The task is to find the share of Sr replaced by Ca that brings the lattice parameter a of SrO (rock salt) to 4.88 Å, within 0.02 Å, with PBEsol calculations in the unnamed code. Calculations are available only at 0, 25, 50, 75 and 100 %.

The first run, at 50 %, gives 4.96 Å. Since the value is too high and one run leaves the direction open, the next run is at 100 %, giving 4.77 Å. A straight line through the last two runs reaches the target at about 71 %. The nearest available setting, 75 %, gives 4.87 Å. This falls within the tolerance, which concludes the search.